Target: a formation energy of −3.11 eV/atom within 0.10 eV/atom, among 10 crystals of space group Cm. Each candidate was calculated individually with PBEsol using Quantum ESPRESSO 7.5.

The candidates and their volumes per atom, as obtained in earlier calculations, are as follows.

| candidate | volume per atom (Å³) |
|---|---|
| Ga6AsP5 | 20.477 |
| Nb3AsP2 | 16.087 |
| ZrWMoO8 | 16.531 |
| MgCd2Te2Se | 31.731 |
| Zn4TeSe2S | 22.774 |
| La2Al6AuPt | 20.209 |
| ScAl3O6 | 9.638 |
| Mg3Zn2CdO6 | 12.501 |
| AlGaSbAs | 25.758 |
| Y2HfSiO7 | 14.396 |

Earlier results for crystals of space group Cm show that those with a larger volume per atom mostly have a higher formation energy. This trend guided the choice of candidates.

The first candidate is MgCd2Te2Se, with a formation energy of −0.59 eV/atom. To lower the result, a candidate with a smaller volume per atom was selected: Nb3AsP2, with 16.087 Å³. It gives −0.98 eV/atom. Too high. Moving to a smaller volume per atom, the next candidate is ScAl3O6 (9.638 Å³), which yields −3.12 eV/atom. The result matches the target of −3.11 eV/atom within the tolerance, so this is the crystal sought.